### A wanted mean nearest-neighbour distance for SiC (P6_3mc) by adjusting the strain along [0001] under uniaxial stress

The aim is the strain along [0001] under uniaxial stress at which SiC (P6_3mc) has a mean nearest-neighbour distance of 1.876 Å, to within 0.001 Å. Calculations use PBEsol in GPAW 26.7.0. The choice is limited to -1.5, 0, +1.5 and +3 %, since calculations are possible at these settings and at no others.

Starting at 0 %, the result is 1.889 Å.
It is known that stretching a crystal usually moves its atoms apart. Because the current value is too high, the next run used −1.5 % and obtained 1.876 Å.
This is within the tolerance. The search is complete after two runs.